The band gap of 10 crystals that contain bromine is to be calculated with HSE06@PBE in GPAW, one candidate at a time, until one meets 3.87 eV within 0.10 eV. The calculations start from structures that had already been relaxed with r2SCAN.

For each candidate, the mean atomic mass is already available, as shown in the following table.

```
candidate           mean atomic mass (u)
KAs4BrO6 (P6/mmm)                     43
BiBrO (Pnma)                         102
CaBrCl (Cmmm)                         52
RbPbBr3 (Pnma)                       106
CsPbBrCl2 (P4/mmm)                    98
Rb2SiI5Br (I4mm)                     101
Sr3AsBr3 (Pm-3m)                      82
Ca2I3Br (C2/m)                        90
NaBBr4 (Cmcm)                         59
Rb2SnBr6 (Fm-3m)                      85
```

Earlier results for crystals that contain bromine show that those with a higher mean atomic mass mostly have a smaller band gap, and this guided the choice of candidates. We begin with Rb2SiI5Br, which gives 0.99 eV. The value falls short of the target, so the next candidate has a lower mean atomic mass. This is NaBBr4, with 59 u, and it gives 5.43 eV. This is too high, so a crystal with a higher mean atomic mass comes next: Sr3AsBr3, whose mean atomic mass is 82 u. It gives 2.36 eV. After three runs, no untried candidate remains with a mean atomic mass between 59 u and 82 u, which is the interval where the results and the guiding rule place the wanted crystal. Of the crystals computed, Sr3AsBr3 came closest, with 2.36 eV.